# Finding the pressure that gives ScAlO3 (R32) the desired mean nearest-neighbour distance

The search described below seeks the pressure at which ScAlO3 (R32) has a mean nearest-neighbour distance of 1.9491 Å, within 0.0010 Å, with every run done with rigid-ion Morse in LAMMPS. Runs are available at 0, 2, 4 and 8 GPa and at no other settings, which means the setting in question can only be one of these.

The search begins at 0 GPa, where the result is 1.9698 Å. It is known that pressure usually brings the atoms closer together. With the current value too high, this pointed the search toward 2 GPa, and the run there gave 1.9641 Å. Drawing a straight line through the two most recent points puts the target at roughly 7.3 GPa, and the run at 8 GPa, the nearest available setting, yields 1.9484 Å. The result is within the tolerance of the target, which concludes the search.